Search among films with (11-20) faces for a target surface energy

Target: a surface energy of 0.7 J/m², within 0.1 J/m². Candidates: 16 films with (11-20) faces. Each is calculated with PBEsol in the unnamed plane-wave code, one at a time.

The table below lists the mean nearest-neighbour distance of each candidate from earlier calculations.

\begin{tabular}{lrrr}
\hline
candidate & crystal structure & film & mean nearest-neighbour distance (Å) \\
\hline
Ti3NbCN3(11-20) & R3m & 7.6 Å & 2.027 \\
CsVBr3(11-20) & P6\_3/mmc & 11.2 Å & 2.777 \\
Mg2Zn2SeS3(11-20) & P3m1 & 9.9 Å & 2.342 \\
Al2O3(11-20) & R-3 & 7.2 Å & 1.807 \\
PdTe2(11-20) & CdI2 type & 8.1 Å & 2.645 \\
Zn2Cd2SeS3(11-20) & R3m & 10.0 Å & 2.375 \\
Ta2W2CN3(11-20) & P3m1 & 4.4 Å & 2.078 \\
WMoN2(11-20) & P3m1 & 7.3 Å & 1.975 \\
K4ZnP2(11-20) & R-3m & 5.6 Å & 2.721 \\
ZnHgTeSe(11-20) & P3m1 & 6.4 Å & 2.520 \\
Y2GaInN4(11-20) & R-3m & 5.0 Å & 2.120 \\
CoNiCu(11-20) & P3m1 & 6.2 Å & 2.369 \\
BeCdHgSe3(11-20) & P3m1 & 8.1 Å & 2.397 \\
CrTe(11-20) & NiAs type & 6.1 Å & 2.677 \\
MoN(11-20) & P6\_3/mmc & 4.2 Å & 2.055 \\
CoCu2Ru(11-20) & P3m1 & 5.1 Å & 2.402 \\
\hline
\end{tabular}

Earlier data on films with (11-20) faces show a trend. A larger mean nearest-neighbour distance mostly comes with a lower surface energy.

1. We start with Ta2W2CN3(11-20), which gives 3.3 J/m².
2. Too high. Next is K4ZnP2(11-20), whose mean nearest-neighbour distance is larger at 2.721 Å. The result is 0.3 J/m².
3. Drawing a straight line through the last two results gives a mean nearest-neighbour distance near 2.635 Å. Next is PdTe2(11-20), with 2.645 Å. It gives 0.7 J/m².

This crystal is the one that was looked for.